Using PBEsol in VASP, we look for the share of Ag replaced by Pd that brings the mean nearest-neighbour distance of Ag (fcc) to 2.8458 Å, within 0.0070 Å. We can run calculations at 0, 25, 50, 75 and 100 % and at no other settings.

We start at 50 %, which gives 2.7818 Å. This is below the target. With only one point, the direction is not yet clear, so we try 25 % next, which gives 2.8304 Å. The last step went the right way but not far enough, so the next run is at 0 %, further on. It gives 2.8659 Å. No setting meets the tolerance. The target of 2.8458 Å lies between the results for 0 % and 25 %, which are neighbours among the available settings, but neither is close enough. The nearer of the two is 25 %, at 2.8304 Å. A straight line between the two results reaches the target at about 14 %.